### On the thickness of a film with (11-20) faces required for a given work function of CoNiO2 (R-3m)

For CoNiO2 (R-3m), the thickness of a film with (11-20) faces is sought at which the work function comes to 4.557 eV, within 0.008 eV. Each run is a calculation with r2SCAN in VASP 6.6.1. Prior to these calculations, all structures were relaxed with PBEsol. The set of settings at which calculations were possible is limited to 4.2, 5.6, 7 and 8.3 Å.

Calculated at 4.2 Å, the value is 4.659 eV. A value that is too high at an extreme setting leaves only one direction open. Accordingly, 7 Å was examined next, and it gave 4.538 eV. Since the results at 4.2 Å and 7 Å bracket the target, a run is made at 5.6 Å, which lies between them. The value obtained is 4.562 eV. This value meets the target of 4.557 eV within the tolerance, so no further runs are required.